Looking for a minimum direct gap of 0.491 eV within 0.050 eV among 11 crystals that contain indium, calculating one candidate at a time with WC in GPAW 26.7.0. Before these calculations, all structures had been relaxed with HSE06. The mean atomic mass of each candidate is already known:

\begin{tabular}{lrr}
\hline
candidate & structure & mean atomic mass (u) \\
\hline
AlInP2 & P3m1 & 50.94 \\
InAlN2 & P3m1 & 42.45 \\
In2Ge2O7 & C2/m & 44.26 \\
AlInP2 & I-42d & 50.94 \\
In2S3 & R-3c & 65.16 \\
InAlSb2 & P3m1 & 96.33 \\
GaInP2 & P3m1 & 61.62 \\
In2O3 & R-3c & 55.53 \\
AlInAs2 & P3m1 & 72.91 \\
VInO4 & I4\_1/a & 38.29 \\
InAgO2 & P6\_3/mmc & 63.67 \\
\hline
\end{tabular}

Earlier work on crystals that contain indium suggests a rule of thumb: where the mean atomic mass is higher, the minimum direct gap is mostly smaller. We follow it here.

In2O3 goes first and gives 1.181 eV. The last result is above the target, so the search moves to a higher mean atomic mass. AlInAs2, with 72.91 u, gives 0.480 eV. That settles it: this is the crystal we were looking for.